This section records a search for the biaxial strain in the (10-10) plane that brings the density of Sn2SeS (R-3m) to 5.62 g/cm³, with a tolerance of 0.01 g/cm³. All runs use TPSS in VASP. Calculations are available only at the following settings: -3, -2, -1 and 0 %.

The first run, at -2 %, gives 5.68 g/cm³. The next run uses -1 % and gives 5.63 g/cm³. This choice follows from the value so far being too high, since stretching a crystal usually lowers its density. The result agrees with the target of 5.62 g/cm³ within the tolerance, so the search stops here.